Here we search 17 films that contain silicon for an ionisation energy of 5.6 eV within 0.1 eV. We run LDA calculations in CP2K, one candidate after the other. Keep in mind that the structures were not relaxed with the same method: the relaxation was done with PBEsol.

The table below lists the band gap of each candidate, taken from earlier calculations.

```
candidate,crystal structure,film,band gap (eV)
NaScSi2O6(001),C2/c,5.1 Å,2.58
Al2Ga2SiO8(001),C2/m,14.9 Å,1.70
Mg2SiSnN4(100),I-4,4.7 Å,0.77
Sc2Si2O7(110),C2/m,15.2 Å,3.98
Hg5Si2Ge3S5(11-20),–,"9 Å, Si at the surface",0.45
MgSiN2(010),Pna2_1,12.9 Å,3.00
SiC(10-10),P6_3mc,"10.7 Å, H-capped",2.62
Si2GeSn(11-20),P3m1,"6.1 Å, H-capped",1.84
Si4PN3O2(110),–,"9 Å, P at the surface",1.83
CsRbSiI5Br(010),Imm2,4.0 Å,0.88
TiSiN2O(010),Cc,5.8 Å,1.94
Si9C(100),Imm2,3.7 Å,0.76
Si3Ge4C(010),Cm,9.4 Å,0.21
SiGeSn2(11-20),R3m,"6.4 Å, H-capped",1.18
Si3GeSnC3(11-20),R3m,6.7 Å,0.20
Si2GeC(100),Pmn2_1,10.2 Å,0.29
SiGe3(11-20),P3m1,"9.9 Å, H-capped",1.17
```

The search is guided by a trend seen in earlier results for films that contain silicon, where a larger band gap mostly goes with a higher ionisation energy. The search starts at Mg2SiSnN4(100), and the ionisation energy we obtain is 4.8 eV. That is too low, so we turn to a crystal with a larger band gap: Si4PN3O2(110), with 1.83 eV. It gives 5.9 eV. Fitting a straight line through the last two points, we aim for a band gap of about 1.54 eV. That leads us to Al2Ga2SiO8(001) (1.70 eV), which gives 7.0 eV. The result for Al2Ga2SiO8(001) moved away from the target, against the rule of thumb. So band gap is not all that counts, and we carry on with the search. To bring the result down, we pick a crystal with a smaller band gap, namely CsRbSiI5Br(010) at 0.88 eV. The calculation gives 5.7 eV. That is within the tolerance, so this crystal is the one we wanted.